# Screening crystals of space group Pmm2 for a target minimum direct gap

In this example we search 12 crystals of space group Pmm2 for one with a minimum direct gap of 1.50 eV, within 0.08 eV. Each candidate's minimum direct gap is calculated in turn with PBEsol in VASP.

From earlier calculations we already know the volume per atom of each candidate:

```json
[
  {"candidate": "Ca2ZrTiO6", "volume per atom (Å³)": 13.035},
  {"candidate": "GaAl3N4", "volume per atom (Å³)": 10.111},
  {"candidate": "Zr3TiS8", "volume per atom (Å³)": 23.033},
  {"candidate": "NbPb2SbO6", "volume per atom (Å³)": 16.287},
  {"candidate": "CaHgAsI", "volume per atom (Å³)": 38.529},
  {"candidate": "AlGaInSb3", "volume per atom (Å³)": 30.759},
  {"candidate": "Si3GeC4", "volume per atom (Å³)": 10.719},
  {"candidate": "ScAlAsP", "volume per atom (Å³)": 24.080},
  {"candidate": "Ca2TaBiO6", "volume per atom (Å³)": 16.309},
  {"candidate": "Al3InSbP3", "volume per atom (Å³)": 23.639},
  {"candidate": "YAgTeS", "volume per atom (Å³)": 24.526},
  {"candidate": "BeCdSeS", "volume per atom (Å³)": 20.454}
]
```

Among crystals of space group Pmm2, a larger volume per atom has mostly gone with a smaller minimum direct gap in earlier results, and this helps us decide what to try next. We start with Zr3TiS8, whose minimum direct gap comes out as 1.07 eV. That falls short of the target, so we choose a candidate with a smaller volume per atom, namely BeCdSeS at 20.454 Å³. The calculation gives 1.50 eV. This lies within the tolerance, so we have found our crystal after two runs.